# Screening of crystals that contain oxygen for a target band gap

This section searches 15 crystals that contain oxygen for a band gap of 0.7 eV within 0.1 eV, calculating one candidate at a time with r2SCAN+D3(BJ) in VASP. Structural relaxation preceded the calculations and was carried out with r2SCAN.

The mean atomic mass of each candidate is already known and is listed in the following table.

| candidate | structure | mean atomic mass (u) |
|---|---|---|
| NaHO | P2_1/m | 13 |
| MgZn3O4 | Cm | 36 |
| KNaSb2O6 | R3 | 40 |
| MgZnO2 | R-3m | 30 |
| CdSnO2 | P2_1/m | 66 |
| MgSnO2 | P2_1/m | 44 |
| Sb2O3 | Pccn | 58 |
| RbHgCO3F | P-6m2 | 52 |
| MgZnO2 | P3m1 | 30 |
| SrCu2O3 | Cmmm | 44 |
| Mg3Zn2O5 | R-3m | 28 |
| Al2SiO5 | Pnma | 20 |
| Na2La2Si3O10 | I4/mmm | 33 |
| Cu3AgO2 | Cmce | 55 |
| MgCuO2 | P4/mmm | 30 |

For crystals that contain oxygen, previous calculations indicate that the band gap is mostly smaller where the mean atomic mass is higher. The candidates are selected on this basis.

The first candidate is Sb2O3, whose band gap comes out as 2.5 eV.

Since the value is too high, the search moves to a higher mean atomic mass and takes CdSnO2 (66 u), which yields 0.7 eV.

The crystal thus meets the target of 0.7 eV, and no further candidate is examined.